# Dependence of the minimum direct gap of Si3N4 (P31c) on biaxial strain in the (0001) plane

This section determines, by PBEsol calculations in VASP, the biaxial strain in the (0001) plane that brings the minimum direct gap of Si3N4 (P31c) to 4.2 eV within 0.1 eV. Only the settings 0, +1, +2 and +3 % can be computed.

Run 1: at 0 %, result 4.6 eV. With +1 %, the next run gives 4.4 eV. This setting was chosen because the first run, made at the outermost available setting, gave a value above the target, which leaves settings on one side only. The linear estimate based on the last two runs is +2.0 %. At +2 %, the nearest setting available, the result is 4.2 eV. The result lies within the tolerance, so the search ends here.